# Finding the strain along [0001] under uniaxial stress that gives LiTaO3 (R3c) a chosen uniaxial stress

The question is which strain along [0001] under uniaxial stress brings the uniaxial stress of LiTaO3 (R3c) to 3.785 GPa, within 0.400 GPa. Calculations with r2SCAN+SOC in the unnamed code answer it. The set of possible settings is limited to -1.6, -0.8, +0.8 and +1.6 %.

At -0.8 %, the first result is -1.893 GPa. The value so far is too low. It is known that more stretching needs more tensile stress. This points to +1.6 %. The run there gave 3.783 GPa. The result lies within the tolerance. No further runs are needed.